The aim is to find, among 9 crystals of three elements, one with an effective hole mass of 1.1 mₑ, to within 0.1 mₑ. The effective hole mass is calculated with AM05 in SIESTA, one candidate at a time.

Earlier calculations give the following band gap for each candidate.

```
candidate,band gap (eV)
AlGaO3 (R3c),3.656
TiNiGe (half-Heusler),0.694
ScNbO4 (Cmmm),1.988
VCoSi (half-Heusler),0.544
Zn5Hg3S8 (P3m1),0.683
CuAgCl2 (P3m1),0.733
Al2In3N5 (I-4m2),0.591
In5AsP4 (Cm),0.425
ScAgO2 (P6_3/mmc),2.180
```

Among crystals of three elements, a larger band gap has mostly gone with a larger effective hole mass in earlier results. The choice follows this.

1. A first calculation, for In5AsP4, gives 0.1 mₑ.
2. That is too low. The next candidate has a larger band gap: ScNbO4 (1.988 eV), which gives 2.0 mₑ.
3. Above target. Next is VCoSi, whose band gap is smaller, at 0.544 eV. It returns 0.7 mₑ.
4. The straight line through the two latest results meets the target at a band gap near 0.988 eV. The next candidate, CuAgCl2 (0.733 eV), returns 1.1 mₑ.

The search ends with this crystal, which meets the target after four runs.